Picking a crystal from crystals of space group P-6m2 by its minimum direct gap

Which of these 8 crystals of space group P-6m2 has a minimum direct gap of 1.769 eV, within 0.100 eV? I calculated the minimum direct gap with MS2 in GPAW, one candidate at a time.

From earlier calculations I have the formation energy for every candidate:

```json
[
  {"candidate": "RbSrCO3F", "formation energy (eV/atom)": -2.43},
  {"candidate": "SiGe", "formation energy (eV/atom)": 0.04},
  {"candidate": "NaSrCO3F", "formation energy (eV/atom)": -2.31},
  {"candidate": "SiSn", "formation energy (eV/atom)": 0.16},
  {"candidate": "Y2ScAlO6", "formation energy (eV/atom)": -3.49},
  {"candidate": "Ag3BrCl2", "formation energy (eV/atom)": -0.32},
  {"candidate": "KSrCO3F", "formation energy (eV/atom)": -2.43},
  {"candidate": "K3BrCl2", "formation energy (eV/atom)": -2.00}
]
```

Earlier results for crystals of space group P-6m2 show that those with a higher formation energy mostly have a smaller minimum direct gap. I used this to guide the choice.

1. I began with K3BrCl2 and got 5.048 eV.
2. Above the target, so I went to a higher formation energy. SiSn (0.16 eV/atom) gives 0.577 eV.
3. The linear estimate from the last two points gives a formation energy of about −0.42 eV/atom. Of the remaining crystals, Ag3BrCl2 comes closest at −0.32 eV/atom, with 0.995 eV.

After three runs, the search ends without a match. Going by the results so far and the rule I used to pick candidates, the crystal I am after should have a formation energy between −2.00 eV/atom and −0.32 eV/atom, but none of the untried candidates falls in that range. The closest I got was Ag3BrCl2, at 0.995 eV.